Among 9 crystals with the half-Heusler structure, a crystal is sought whose elastic constant C44 lies within 3.00 GPa of 42.96 GPa. The elastic constant C44 is obtained candidate by candidate from PBEsol calculations in VASP. The formation energy of each candidate is known from earlier calculations and is listed below.

```
candidate  formation energy (eV/atom)
LiMgP                         −0.7652
HfNiGe                        −0.8050
LiHgP                         −0.3310
TiIrSb                        −0.8101
NbFeP                         −0.7970
ScNiBi                        −0.6898
NbCoSi                        −0.7033
NiCuSi                        −0.1371
ZrNiGe                        −0.8448
```

Among crystals with the half-Heusler structure, earlier results indicate that a higher formation energy mostly goes with a lower elastic constant C44. The selection of candidates is guided accordingly.

1. The first candidate is TiIrSb, whose elastic constant C44 comes out as 73.19 GPa.
2. Because the result is too high, a candidate with a higher formation energy followed, namely ScNiBi with −0.6898 eV/atom. The calculated value is 56.41 GPa.
3. Since the value exceeds the target, the next candidate was chosen with a higher formation energy. This is LiHgP, at −0.3310 eV/atom, and the result was 40.60 GPa.

LiHgP, with a result of 40.60 GPa, fulfils the target, and the search is complete.